We search 12 crystals that contain oxygen for a Young's modulus of 143.0 GPa within 6.0 GPa, calculating each candidate separately with MACE-MPA-0 in MACE 0.3.16.

The following table lists the volume per atom for each candidate, taken from earlier calculations.

```
candidate   structure  volume per atom (Å³)
Ga4SnO8          C2/m                12.030
YNbO4            P2_1                12.534
Zn4Cd3CuO8         Cm                13.859
KNb2BiO6        Fm-3m                13.586
Tl2CdSe2O6       R-3m                17.916
GeCO4              P1                13.169
LuTaPb2O6          R3                15.561
LaYSc2O6        P-3m1                14.538
Mg4MnO5        I4/mmm                10.113
Ge3PbO8          Cmmm                10.900
NaLiMn2O4        P2/m                10.694
Al2GaBiO6          R3                10.548
```

Among crystals that contain oxygen, a larger volume per atom mostly goes with a lower Young's modulus, according to earlier results. The search uses this to pick candidates.

The first candidate is LuTaPb2O6, with a Young's modulus of 97.5 GPa.

The result falls short of the target. We pick KNb2BiO6, with a smaller volume per atom of 13.586 Å³, and obtain 168.3 GPa.

A straight line through the last two results puts the target at a volume per atom of about 14.292 Å³. Among the remaining candidates, LaYSc2O6 comes nearest (14.538 Å³), and it gives 161.7 GPa.

The search ends without a match. The results so far and the rule that guides the search indicate that the wanted crystal should have a volume per atom between 14.538 Å³ and 15.561 Å³, but no untried candidate falls in that range. The closest result is that of LaYSc2O6, at 161.7 GPa.